Finding the strain along [0001] under uniaxial stress that gives CuSn (NiAs type) a set Fermi velocity

We want the strain along [0001] under uniaxial stress at which the Fermi velocity of CuSn (NiAs type) reaches 11.70 ×10⁵ m/s, within 0.01 ×10⁵ m/s. PBE calculations in FLEUR MaX-R8.1 answer this. PBEsol provides the relaxed structures. The calculations here start from them. Our data set gives results at -4.5, -3, -1.5 and 0 % only.

We start at 0 %. The result is 11.60 ×10⁵ m/s. With the first run placed at the extreme end of the range and its result too low, the search could only move in one direction. -3 % was therefore tried next, giving 11.74 ×10⁵ m/s. The last two runs give a linear estimate of about -2.1 %. We choose -1.5 %, the closest setting, and find 11.67 ×10⁵ m/s. The search ends without a match. Results for -3 % and -1.5 % bracket the target of 11.70 ×10⁵ m/s, but both miss the tolerance. We report -1.5 % as the closest, at 11.67 ×10⁵ m/s. Linear interpolation puts the target near -2.1 %.

Here are all the runs in order.

```
strain (%)  mean Fermi velocity (×10⁵ m/s)
0                                    11.60
-3                                   11.74
-1.5                                 11.67
```